Matching an effective hole mass specification within crystals of space group C2 that contain oxygen

To find which of 8 crystals of space group C2 that contain oxygen reaches an effective hole mass of 1.166 mₑ (within 0.030 mₑ), candidates were run one by one with PBEsol in VASP.

Below are the candidates with their band gap, obtained in earlier calculations.

```
candidate	band gap (eV)
Nb2Pb3O8	2.9
K2Ag2SiGeO6	1.2
Cs2Ag2SiGeO6	1.5
Rb2Ag2SiGeO6	1.4
BPS2O2	2.6
Sc2GaInSi4O14	3.9
K2TaNbO6	3.8
ZrWBi2O8	2.0
```

Among crystals of space group C2 that contain oxygen, a larger band gap has mostly gone with a larger effective hole mass in earlier results, and the search uses this as a guide.

1. ZrWBi2O8 was calculated first and gives 0.681 mₑ.
2. Too low. Moving to a larger band gap, the next candidate is Nb2Pb3O8 (2.9 eV), which gives 1.157 mₑ.

Since this crystal fits, the search stops after two runs.